We want the pressure at which Si2Sn3Pb3 (Pmm2) has a lattice parameter a of 4.380 Å, to within 0.003 Å. To find it we run PBEsol in VASP 6.6.1 at several settings. The setup allows runs at 0, 0.5, 1 and 2 GPa and at nothing in between.

At 0 GPa the result is 4.413 Å. The value so far is too high. Since pressure usually shortens the lattice parameters, the next setting to try is 0.5 GPa, which gives 4.396 Å.

A linear estimate from the last two runs points to about 0.97 GPa. We run at the closest available setting, 1 GPa, and get 4.380 Å. That meets the target of 4.380 Å within the tolerance, so no further runs are needed.